The search seeks, among 12 crystals of two elements, one with a heat capacity at 300 K of 22.41 J/(K·mol of atoms) to within 0.30 J/(K·mol of atoms), calculating each candidate in turn with PBEsol in Quantum ESPRESSO.

For each candidate, the volume per atom from earlier calculations is as follows.

```
candidate,volume per atom (Å³)
PbCl2 (fluorite),27.61
HfSe (WC type),18.78
ScH2 (fluorite),8.79
HfBe (CsCl type),14.81
BaSr (CsCl type),54.92
PdSb (NiAs type),20.22
AlCo (CsCl type),11.22
InSb (wurtzite),34.62
IrO2 (rutile),10.55
GaIr (CsCl type),13.74
LaTl3 (Cu3Au type),27.43
SnAs (rock salt),23.25
```

For crystals of two elements, earlier results indicate that the heat capacity at 300 K mostly rises with the volume per atom: a larger volume per atom usually means a higher heat capacity at 300 K. This informs the selection.

For SnAs, the first candidate, the heat capacity at 300 K comes out as 25.25 J/(K·mol of atoms).

The value is too high. HfBe is calculated next, because its volume per atom of 14.81 Å³ is smaller. The result is 21.10 J/(K·mol of atoms).

From the last two results, a linear estimate gives a volume per atom of about 17.47 Å³. The closest candidate left is HfSe (18.78 Å³), which gives 23.88 J/(K·mol of atoms).

The results so far and the search rule place the sought crystal at a volume per atom between 14.81 Å³ and 18.78 Å³, but none of the remaining candidates falls in this range. The closest result, 21.10 J/(K·mol of atoms), was obtained for HfBe.